This section determines the biaxial strain in the (10-10) plane required for CdSe (wurtzite) to reach a mean nearest-neighbour distance of 2.6866 Å within 0.0010 Å. All runs were performed in UPET at the PET-OMat-S level. No settings other than -2, -1, 0, +1 and +2 % are accessible in the calculations.

Starting at -1 % gave 2.6776 Å. Because stretching a crystal usually moves its atoms apart, a result that is too low indicates on which side the next setting lies. +1 % was therefore run, giving 2.6898 Å. With the target between the values at -1 % and +1 %, an intermediate setting of 0 % was chosen. This yielded 2.6868 Å. This is within the tolerance of the target, and the search was ended after three runs.

The following table collects every run described in this section, ordered as they were made.

| strain (%) | mean nearest-neighbour distance (Å) |
|---|---|
| -1 | 2.6776 |
| 1 | 2.6898 |
| 0 | 2.6868 |